**Finding the biaxial strain in the (110) plane that gives CaTl2Si2 (P4mm) a chosen mean nearest-neighbour distance**

We seek the biaxial strain in the (110) plane at which CaTl2Si2 (P4mm) has a mean nearest-neighbour distance of 2.823 Å, within 0.001 Å. The calculations use PBEsol in Quantum ESPRESSO 7.5. The available settings are -1, -0.5, 0, +0.5 and +1 %. No others can be used.

First run: at 0 %, the value is 2.829 Å.

The value so far is too high. We know that stretching a crystal usually moves its atoms apart. The next setting is therefore -0.5 %. It gives 2.823 Å.

The result is close enough to 2.823 Å. No further run is needed.